The volume per atom of TiNb2CN2 (Imm2) as a function of strain along [001] under uniaxial stress

Calculations with PBEsol, run in VASP, were set up to find the strain along [001] under uniaxial stress at which the volume per atom of TiNb2CN2 (Imm2) reached 10.409 Å³, give or take 0.005 Å³. Only a fixed set of settings was available for the simulations: 0, +0.75, +1.5 and +2.25 %.

The initial run was made at +1.5 % and gave 10.376 Å³. With the current value too low, the search drew on a basic fact: stretching a crystal usually gives it more volume. Following it, the next run was made at +2.25 % and gave 10.410 Å³. That settled it. The result lay within the tolerance, and two runs had been enough.